Among 12 crystals of space group I-42m, one with a band gap of 1.40 eV, within 0.20 eV, was searched for by calculating candidates one by one with r2SCAN+SOC in the unnamed code.

Below, the candidates are listed together with their volume per atom, taken from earlier calculations.

| candidate | volume per atom (Å³) |
|---|---|
| CdAg2SiTe4 | 31.591 |
| Hf3SnO8 | 11.209 |
| Cu2ZnSnSe4 | 23.099 |
| MgCu2SiSe4 | 21.928 |
| Cu2HgPbTe4 | 31.045 |
| Hf3TiO8 | 10.887 |
| Mg2GaAgTe4 | 32.278 |
| Th4AsP3Te4 | 26.889 |
| Cu2HgGeS4 | 19.833 |
| CdAg2SnTe4 | 34.005 |
| Th4As3PTe4 | 27.394 |
| Na3VO4 | 14.720 |

In earlier results for crystals of space group I-42m, those with a larger volume per atom were mostly found to have a smaller band gap, and the candidates were selected accordingly.

We began with CdAg2SnTe4, whose band gap comes out as 0.00 eV.

Being too low, the value calls for a smaller volume per atom. For Th4As3PTe4, with 27.394 Å³, the result is 0.00 eV.

With the value below the target, we turned to MgCu2SiSe4, whose volume per atom is smaller at 21.928 Å³, giving 1.20 eV.

With this result within the tolerance, the crystal meets the target of 1.40 eV, and no further candidates were examined.